### Finding a target lattice parameter c for GaIn4Sb5 (Imm2) by varying the share of Sb replaced by As

Our question is simple to state: what share of Sb replaced by As brings the lattice parameter c of GaIn4Sb5 (Imm2) to 6.123 Å, to within 0.020 Å? Calculations with LDA in CP2K 2026.2 will tell us. Runs are available at 0, 40, 60, 80 and 100 % and at no other settings.

The first run, at 40 %, gives 6.203 Å. That is too high. With one run we cannot yet tell which way to go, so we try 0 % next and get 6.365 Å. Drawing a straight line through the last two results, we expect the target near 60 %. We run at 60 %, the closest setting we can use, and get 6.120 Å. We are now close enough to the target of 6.123 Å, and the search is complete after three runs.